**A screen of crystals of space group I-4m2 for a chosen minimum direct gap**

We screened 11 crystals of space group I-4m2 for a minimum direct gap of 0.92 eV, within 0.10 eV, by calculating one candidate at a time with PBEsol in CP2K 2026.2. The geometries were taken from an earlier relaxation with r2SCAN. Each candidate is listed below together with its known mean atomic mass.

```
candidate   mean atomic mass (u)
Al2InSb3                   89.01
Ga3As2P                    65.00
MgZn4O5                    36.58
Sc3Si2N3O4                 24.75
MgZn4S5                    44.61
GeSnO4                     42.56
Al2Ga3As5                  63.77
Hf2SiSnO8                  52.65
Sc3Ge2N3O4                 32.18
Li2MgZrO4                  24.18
TiGeO4                     30.75
```

Candidates were chosen according to earlier findings for crystals of space group I-4m2, in which a higher mean atomic mass mostly accompanied a smaller minimum direct gap.

1. We began with Ga3As2P, which gave 0.74 eV.
2. The result fell short of the target, so a candidate with a lower mean atomic mass was calculated next. For Hf2SiSnO8, with 52.65 u, the result was 3.55 eV.
3. From a straight line through the two latest results, the target was expected near a mean atomic mass of 64.21 u. We therefore calculated Al2Ga3As5, with 63.77 u, and obtained 0.89 eV.

This crystal was accordingly the one sought, and no further candidates were examined after three runs.